The lattice parameter a of Al4As3P (Pmm2) should come to 3.9828 Å, within 0.0030 Å. The share of Al replaced by Pb that achieves this is sought with r2SCAN in GPAW 26.7.0. At 0, 6.25, 12.5 and 25 % a run is possible, and at no other setting.

Starting at 6.25 % yields 4.0115 Å. That is too high. One run cannot show which way to go, so a second one follows at 12.5 %. It gives 4.0298 Å. The step made things worse. So the next run goes the opposite way, to 0 %, and returns 3.9843 Å. This lies within the tolerance. Done in three runs.